Screening point defects in crystals that contain arsenic for a target maximum gap near the Fermi level

Which of these 15 point defects in crystals that contain arsenic has a maximum gap near the Fermi level of 1.351 eV, within 0.040 eV? We calculate the maximum gap near the Fermi level one candidate at a time, using PBE in VASP. Distance to the site's neighbours for each candidate, known from earlier calculations:

```
candidate    crystal structure                                                              defect  mean distance to neighbours (Å)
Al2Ga2InAs5               Imm2                                          Sn-doped, cell of 30 atoms                            2.695
Al5GaAsP5                   Cm                                                               10% S                            2.448
Al6Sb4AsP                 C222                                          Ge-doped, cell of 24 atoms                            2.490
LiBeAs                  P4/nmm                                          Sn-doped, cell of 24 atoms                            2.515
Al4SbAsP2                P-42m                                          Se-doped, cell of 32 atoms                            2.589
Zr2Fe2AsI                  R3m                                          Pb-doped, cell of 24 atoms                            2.870
Al7Sb3As4                  R3m                                          Te-doped, cell of 42 atoms                            2.737
Al2AsP                   P-4m2                                                              25% Ge                            2.488
Al5GaAs6                  Pmm2                                                            4.17% Se                            2.589
AlGaSbAs                   R3m                                          Ge-doped, cell of 28 atoms                            2.488
Al4AsP3                    R3m                                          Ga-doped, cell of 32 atoms                            2.403
Al4Sb2AsP                  R3m                                          Si-doped, cell of 32 atoms                            2.462
SrMg2As2                 P-3m1  Li-doped, −3% biaxial strain in the (0001) plane, cell of 30 atoms                            2.663
Al3SbAs2                  Imm2                                          Zn-doped, cell of 30 atoms                            2.533
CdSiAs2                  I-42d                                          Al-doped, cell of 32 atoms                            2.536
```

Earlier results for point defects in crystals that contain arsenic show that a larger distance to the site's neighbours mostly goes with a smaller maximum gap near the Fermi level. This guides the choice. First candidate: Si-doped Al4Sb2AsP. Its maximum gap near the Fermi level is 0.680 eV. Too low, so we look for a smaller distance to the site's neighbours. Ga-doped Al4AsP3 has 2.403 Å. It gives 1.374 eV. This is the crystal in question, and the search is done.